Here the question is which of 8 crystals that contain chlorine reaches a band gap of 1.0 eV within 0.1 eV, answered by calculating one candidate at a time with PBE+D3(BJ) in VASP.

The formation energy of each candidate, known from earlier calculations, is listed in the following table.

```
candidate            formation energy (eV/atom)
CaMgCd2Cl8 (P2_1/m)                     −1.7064
AgSbPCl (Amm2)                          −0.1715
HfTiN2Cl2 (P2_1/m)                      −1.7759
VCuPCl (Pmm2)                           −0.1902
Y2Bi2AsCl (P3m1)                        −0.7264
ZrPtAs2Cl2 (P2/m)                       −0.4653
Li3AgAuCl5 (Imm2)                       −1.2238
Hf2BrN2Cl (R3m)                         −1.9314
```

Since, for crystals that contain chlorine, a higher formation energy has mostly been found together with a smaller band gap, this trend served as a guide for the choice.

For AgSbPCl, the first candidate, the result is 0.0 eV. Below target. Next is Y2Bi2AsCl, chosen for its lower formation energy (−0.7264 eV/atom), with the result 0.0 eV. Since the value falls short, a candidate with a lower formation energy comes next. That is Li3AgAuCl5 (−1.2238 eV/atom), which gives 1.0 eV. Because this result lies within the tolerance, this crystal is the one sought, identified after three runs.